Choosing the biaxial strain in the (001) plane for a wanted strain normal to the plane of LuCoRh (Imma)

Target: a strain normal to the plane of 3.92 % for LuCoRh (Imma), within 0.40 %. The biaxial strain in the (001) plane is varied in PET-OMat-S runs with UPET. Calculations can be done at -3, -1.5, +1.5 and +3 % and at no other settings.

A first run at +3 % yields -3.43 %. Because a crystal that is stretched in a plane usually gets thinner across it, a value that is too low points to +1.5 % as the next setting. It gives -1.74 %. A straight line through the last two runs reaches the target at about -3.5 %. The nearest available setting, -3 %, gives 3.75 %. This is within tolerance of the target, so the search ends.